At which biaxial strain in the (100) plane does the band gap of CdSnO3 (Cm) come to 1.777 eV, within 0.010 eV? Calculations with HSE06@PBE, carried out in GPAW 26.7.0, are used to answer this. All calculations use crystal structures that had previously been relaxed with PBE. Calculations can be carried out only at the following settings: -1, 0, +1 and +2 %.

A first run is made at 0 %. It gives 1.845 eV. As the value exceeds the target and one point gives no direction, a second calculation is carried out at -1 %. It yields 1.905 eV. A linear estimate from the last two results places the target at about +1.1 %. The closest setting available, +1 %, gives 1.780 eV. This lies within the tolerance of the target value, and no further runs are needed.